Using GPAW with PBEsol, runs for InP (wurtzite) at different values of thickness of a film with (10-10) faces are made until the surface energy comes within 0.001 J/m² of 0.607 J/m². Available settings for the runs: 3.6, 7.2, 10.8 and 14.4 Å, and no others.

Starting point 14.4 Å yields 0.610 J/m².

With the starting run at the edge of the range and its value too high, all remaining candidates lie on one side. Result for 10.8 Å: 0.607 J/m². This meets the tolerance. Search finished.